### Matching a target band gap within a set of crystals that contain sodium

Among 15 crystals that contain sodium, we look for one with a band gap of 2.34 eV, within 0.09 eV, calculating the band gap with LDA in SIESTA 5.4.2 for one candidate at a time.

We start from the mean nearest-neighbour distance values of the candidates, which earlier calculations have already provided.

```
candidate                  mean nearest-neighbour distance (Å)
RbNaPb2F6 (P4/mmm)                                      2.4572
Na2MgSe2 (Ibam)                                         2.6600
Na2InPb (F-43m)                                         3.2142
NaGe2 (CdI2 type)                                       2.6654
NaAu2 (cubic Laves)                                     2.9007
NaCl (rock salt)                                        2.7427
NaAu (Fd-3m)                                            2.8880
NaSn2As2 (R-3m)                                         2.7552
CsNa2Bi (Heusler)                                       3.4538
Na2TaNbO6 (R-3)                                         2.0389
NaScZn4P4 (P2/m)                                        2.4301
NaLi2Pb (Heusler)                                       2.9582
NaTaO3 (cubic perovskite)                               2.1189
NaIn2CuTe2Se2 (C2)                                      2.5473
NaLi5Bi2 (P3m1)                                         2.7819
```

Among crystals that contain sodium, a larger mean nearest-neighbour distance has mostly gone together with a smaller band gap in earlier results. This trend guides which candidate we try next. For NaGe2, the first candidate, we obtain 0.00 eV. The result falls short of the target, which points to a smaller mean nearest-neighbour distance. We therefore take NaTaO3 (2.1189 Å) and obtain 2.15 eV. A straight line through the last two results puts the target at a mean nearest-neighbour distance of about 2.0706 Å. Of the candidates left, Na2TaNbO6 comes nearest, with 2.0389 Å, and it gives 2.30 eV. This is close enough to 2.34 eV to satisfy the tolerance, and we take this crystal as the result.